Among 10 crystals that contain zirconium, we look for one with a mean nearest-neighbour distance of 2.79 Å within 0.03 Å. PET-OMat-S calculations in UPET handle one candidate after the other.

We already know the mean atomic mass of every candidate, as the following table shows.

```
candidate           mean atomic mass (u)
ZrTi3O8 (Immm)                      30.2
Ba2ZrTiSe6 (Pmm2)                   88.8
ZrFeH2 (Cmmm)                       37.3
Zr3CN (R-3)                         59.9
ZrIr3 (Cu3Au type)                 167.0
Zr3CoNi4Si4 (Pm)                    56.6
ZrIr3 (P6_3/mmc)                   167.0
Zr2HfNbO8 (R-3m)                    48.5
Zr2NbWC4 (C2/m)                     63.4
ZrMnOsW (I-4m2)                    130.1
```

The search draws on a trend from earlier results: crystals that contain zirconium with a higher mean atomic mass mostly have a larger mean nearest-neighbour distance.

First, we calculate Zr3CN and obtain 2.28 Å.

Too low, so we choose ZrIr3 (Cu3Au type), whose mean atomic mass is higher at 167.0 u. Its result is 2.81 Å.

That matches the target of 2.79 Å within the tolerance, and the search ends after two runs.